# Finding the biaxial strain in the (001) plane that gives Na2CO3 (C2/m) a chosen in-plane stress

The aim is to find the biaxial strain in the (001) plane at which Na2CO3 (C2/m) has an in-plane stress of 2.2 GPa, within 0.3 GPa. The runs were made with MACE-MPA-0 in MACE 0.3.16. Calculations can be run only at the settings -2.4, -1.2, +1.2 and +2.4 %, so the answer has to be taken from among these values.

A first run is made at +1.2 %. It gives 1.2 GPa.

It is known that more stretching needs more tensile stress. As the value obtained so far is too low, the search moves to +2.4 %, and the result there is 2.4 GPa.

This meets the target of 2.2 GPa within the tolerance, and no further runs are needed.